This search concerns Mg2Zn2SeS3 (Amm2) and its mean nearest-neighbour distance. The target is 2.4219 Å, with a tolerance of 0.0020 Å. The setting to vary is the biaxial strain in the (100) plane, and the runs use PBE in VASP. The available settings are limited to -2, -1, 0, +1 and +2 %.

The first run is at 0 %. It gives 2.4129 Å. The current value is too low. From physics, stretching a crystal usually moves its atoms apart. The search therefore moves to +1 %. This run gives 2.4232 Å.

This is within the tolerance of the target. The search stops here. If we interpolate between the runs, exactly 2.4219 Å corresponds to about +0.87 %.